Screening of crystals of space group P4/mmm for Young's modulus

Which of 12 crystals of space group P4/mmm has a Young's modulus of 315 GPa, to within 10 GPa? To answer this, the Young's modulus is calculated for individual candidates in turn, using PBEsol in VASP. The following table summarises the volume per atom of the candidates, taken from earlier calculations.

| candidate | volume per atom (Å³) |
|---|---|
| CdPtS2 | 17.3 |
| CaPb | 28.7 |
| Hf3TiN4 | 10.9 |
| NbMoN2 | 10.2 |
| HfTaGe2 | 18.3 |
| KLiI2 | 35.8 |
| CdHgS2 | 20.1 |
| Al2RuOs | 13.3 |
| AlRh2Mo | 13.7 |
| ScGaN2 | 10.5 |
| NbMo3 | 15.8 |
| MgCd | 20.6 |

Within crystals of space group P4/mmm, earlier results show a lower Young's modulus for most of those with a larger volume per atom. This serves as a guide in choosing among the candidates.

The first candidate is ScGaN2, whose Young's modulus comes out as 346 GPa. With the result too high, a candidate with a larger volume per atom is selected, namely Hf3TiN4 at 10.9 Å³. It yields 436 GPa. The calculation for Hf3TiN4 runs against the rule of thumb, moving the result away from the target. Other influences besides the volume per atom must be present. The search continues. To lower the result, the next crystal has a larger volume per atom: CdPtS2, at 17.3 Å³. Its calculation gives 107 GPa. The linear estimate based on the last two results corresponds to a volume per atom of approximately 13.3 Å³. The next candidate is therefore Al2RuOs, with 13.3 Å³, which gives 310 GPa. This is the crystal that was sought, and the search ends.